We want to find, among 14 crystals of space group R3m, one with a minimum direct gap of 1.3 eV give or take 0.1 eV. Each candidate is calculated in turn using CP2K with optB88-vdW. The structures used here were relaxed beforehand with PBE+D3(BJ).

The following table gives the mean atomic mass of each candidate, known before the search starts.

```json
[
  {"candidate": "Al2SeS", "mean atomic mass (u)": 41},
  {"candidate": "Mo2SeS3", "mean atomic mass (u)": 61},
  {"candidate": "WSeS", "mean atomic mass (u)": 98},
  {"candidate": "GaSe", "mean atomic mass (u)": 74},
  {"candidate": "CdPbTe2", "mean atomic mass (u)": 144},
  {"candidate": "ScAsTeSe2", "mean atomic mass (u)": 81},
  {"candidate": "BiSbTe2Se", "mean atomic mass (u)": 133},
  {"candidate": "BiSb3Te3Se3", "mean atomic mass (u)": 119},
  {"candidate": "MoSeS", "mean atomic mass (u)": 69},
  {"candidate": "ScSbTeSe2", "mean atomic mass (u)": 90},
  {"candidate": "MgCdTe2", "mean atomic mass (u)": 98},
  {"candidate": "Sb3AsTe3Se3", "mean atomic mass (u)": 106},
  {"candidate": "Ga2TeSe", "mean atomic mass (u)": 87},
  {"candidate": "In2SeS", "mean atomic mass (u)": 85}
]
```

For crystals of space group R3m, earlier calculations suggest that as mean atomic mass rises, minimum direct gap tends to fall. The choice of the next candidate follows this trend.

1. The first candidate is CdPbTe2, and its minimum direct gap comes out at 0.8 eV.
2. Too low, so we pick a candidate with a lower mean atomic mass. BiSbTe2Se has 133 u and gives 0.3 eV.
3. With BiSbTe2Se, the result moved away from the target. The mean atomic mass is a useful guide here, but not a complete one. We need to go up, so we try ScSbTeSe2, whose mean atomic mass of 90 u is lower. The calculation gives 0.6 eV.
4. Below target. Going to a lower mean atomic mass, we calculate Mo2SeS3 (61 u) and get 1.3 eV.

Since the value is within the tolerance, this is the crystal the search was meant to find.